Calculations with PBE in VASP 6.6.1 were used to determine the pressure at which the volume per atom of AlBiO3 (Pmm2) reaches 12.83 Å³, within 0.08 Å³. No settings other than 0, 3, 6 and 12 GPa were considered in the calculations.

First, a run at 12 GPa is performed, giving 11.17 Å³.

The next run used 6 GPa, which gave 11.88 Å³. This setting was chosen on the side indicated by physics, since pressure lowers the volume per atom and the preceding value was too low.

A linear estimate through the last two results gives about -2.0 GPa. The closest available setting, 0 GPa, is used next and yields 12.85 Å³.

The deviation from the target is within the tolerance. The search was therefore closed.